Using MACE-MPA-0 in MACE, we looked for the biaxial strain in the (001) plane at which the volume per atom of V3Al2N (P4_132) equals 12.693 Å³ to within 0.020 Å³. Only the settings 0, +1, +2 and +3 % are available for runs, so the search is limited to these.

Starting from 0 %, the result is 12.239 Å³. Our current value is too low. Physics points the way here: stretching a crystal usually gives it more volume. Following that, we moved to +2 % and obtained 12.543 Å³. A linear estimate based on the last two runs suggests about +3.0 %, so the next run is at +3 %, which comes out at 12.694 Å³. This lies within the tolerance of the target, so the search ends here, after three runs.

Below, each run mentioned in the text appears once, in the same order as it was made.

| strain (%) | volume per atom (Å³) |
|---|---|
| 0 | 12.239 |
| 2 | 12.543 |
| 3 | 12.694 |